Among 13 crystals that contain selenium, we look for one with a volume per atom of 23.137 Å³, to within 0.400 Å³. Each candidate is calculated in turn, with r2SCAN+rVV10 in the unnamed plane-wave code. Each candidate's mean atomic mass is known in advance, and the table lists it.

```
candidate,structure,mean atomic mass (u)
GeBiSb3Se7,P3m1,99.97
Sn4Se3S,Pmmm,92.98
Sb4Te2Se3S,Pm,101.12
WMo3SeS7,P3m1,64.59
SnPbTeSe2,R3m,122.29
TiNbW2Se4S4,P-6m2,79.38
Bi3SbTe5Se,Cm,146.57
PbSe,Cmcm,143.09
VSnSe4,C2/m,80.92
PbSe2,I4/mcm,121.71
VSnSe4,P2/m,80.92
Zn2HgSe3,P1,94.71
ZnCu2GeSe4,I-42m,72.62
```

For crystals that contain selenium, earlier results suggest a simple rule: a higher mean atomic mass mostly means a larger volume per atom. We follow it here.

We begin with ZnCu2GeSe4, which gives 21.463 Å³. Below the target, so we choose VSnSe4 (C2/m), whose mean atomic mass of 80.92 u is higher, and obtain 23.375 Å³. This is the crystal we were looking for, found after two runs.